The strain along [001] under uniaxial stress at which BaTiO3 (cubic perovskite) attains a given mean nearest-neighbour distance

The question is at which strain along [001] under uniaxial stress the mean nearest-neighbour distance of BaTiO3 (cubic perovskite) reaches 2.167 Å, within 0.001 Å. Calculations with rigid-ion Morse in LAMMPS 22 Jul 2025 provide the answer. Only the settings 0, +1.5, +3 and +4.5 % can be examined, as the runs are restricted to these values.

The search begins at +4.5 %, where the value is 2.159 Å. With the first run placed at one end of the range of settings and its result too low, the remaining candidates all lay on one side, and the following run, at +3 %, gave 2.161 Å.

The previous step fell short of the target, so the setting was taken further, to +1.5 %, where the value is 2.164 Å. A linear estimate based on the two most recent runs places the target near 0.0 %, so the next calculation is made at 0 %, the closest available setting. It yields 2.167 Å. This is close enough to the target of 2.167 Å, and the search ended after four runs.